Which of 10 films that contain arsenic has a minimum direct gap of 1.08 eV, within 0.02 eV? We calculate the minimum direct gap for one candidate at a time, with PBE in VASP 6.6.1. The mean nearest-neighbour distance of every candidate is known from earlier calculations. Here they are.

```
candidate	crystal structure	film	mean nearest-neighbour distance (Å)
AlGaSbAs(11-20)	R3m	8.4 Å	2.52
Al5AsP3N(100)	–	8 Å, N at the surface	2.20
Al2In3SbAs4(11-20)	R3m	8.6 Å	2.58
Al2Ga2InAs5(11-20)	R3m	6.2 Å	2.49
Ga4CdAs4Se(11-20)	R3m	8.2 Å	2.48
AlGaAsN(11-20)	P3m1	5.3 Å	2.03
Ga4As3P(010)	Cm	8.0 Å	2.42
PbSbAsO6(11-20)	P312	7.8 Å	1.92
In5SbAs2P2(100)	Imm2	8.7 Å	2.62
Al2GaSb2As(100)	Imm2	10.7 Å	2.55
```

We choose the next candidate with a rule from earlier results. For films that contain arsenic, the minimum direct gap is mostly smaller when the mean nearest-neighbour distance is larger.

First we calculate Ga4CdAs4Se(11-20). Its minimum direct gap is 1.13 eV.

The result is too high. A crystal with a larger mean nearest-neighbour distance should help. We choose AlGaSbAs(11-20), at 2.52 Å, and get 1.08 eV.

It is within the tolerance, so the search ends with this crystal.